## Searching crystals that contain nickel for a target Fermi velocity

This page follows a search among 11 crystals that contain nickel for a Fermi velocity of 7.05 ×10⁵ m/s, within 0.20 ×10⁵ m/s. Each candidate gets its own WC calculation in Elk 10.4.9. We take the structures from an earlier relaxation with r2SCAN.

The known mean atomic mass of every candidate appears in the following table.

```
candidate,structure,mean atomic mass (u)
NiCuRu,Imm2,74.44
ScNi,CsCl type,51.82
Ni2AuSn,F-43m,108.27
Ti2NiMo,P4/mmm,62.59
NiSi,rock salt,43.39
NiSn,NiAs type,88.70
Ni3Ge,Cu3Au type,62.18
Ni2AuBi,F-43m,130.83
Al3Ni,Pmmm,34.91
AlNi,CsCl type,42.84
NiSi,P6_3/mmc,43.39
```

Earlier results for crystals that contain nickel suggest a rule of thumb. If the mean atomic mass is higher, the Fermi velocity is mostly lower, and this steers the search. We begin with Al3Ni and obtain a Fermi velocity of 7.58 ×10⁵ m/s. The result is too high. Next comes AlNi, whose mean atomic mass is higher at 42.84 u, and it yields 6.99 ×10⁵ m/s. This crystal matches the target of 7.05 ×10⁵ m/s, and the search ends.